Using MACE with MACE-MPA-0+D3(BJ), the shear modulus is calculated for candidates from 16 crystals of four elements, one at a time, until one reaches 14.10 GPa within 3.00 GPa. The candidates and their mean nearest-neighbour distance, as obtained in earlier calculations, are tabulated below.

| candidate | structure | mean nearest-neighbour distance (Å) |
|---|---|---|
| Ti4Co4SbAs3 | P-43m | 2.43 |
| NaLaAu4O8 | I-4 | 2.10 |
| GaTlSeS | P3m1 | 2.54 |
| Cu2HgSiSe4 | I-4 | 2.38 |
| Ga8Te2Se3S3 | P3m1 | 2.45 |
| GaTlTeSe | R3m | 2.66 |
| Al3AsP2O12 | C2 | 1.62 |
| GaIn3Cu4O8 | C2/m | 1.92 |
| YSc2In3N6 | C2/m | 2.27 |
| SiGe3C2O4 | C2 | 1.80 |
| ZnSnAsP | I2_12_12_1 | 2.44 |
| Bi5SbTe8S | Cm | 3.02 |
| ScAl2Ag3O6 | C2/m | 2.00 |
| Zn2Ga3InO8 | Cm | 1.97 |
| Ga5InAs3P3 | Pm | 2.40 |
| Sc2ZnSnO6 | P-6m2 | 2.02 |

Among crystals of four elements, a larger mean nearest-neighbour distance has mostly gone with a lower shear modulus in earlier results. This trend is used to choose which candidate to try.

First to be calculated is ZnSnAsP, with a shear modulus of 29.17 GPa.

With the value above the target, a candidate with a larger mean nearest-neighbour distance is needed, and GaTlTeSe (2.66 Å) gives 14.85 GPa.

This is the crystal that was sought, and the search ends here.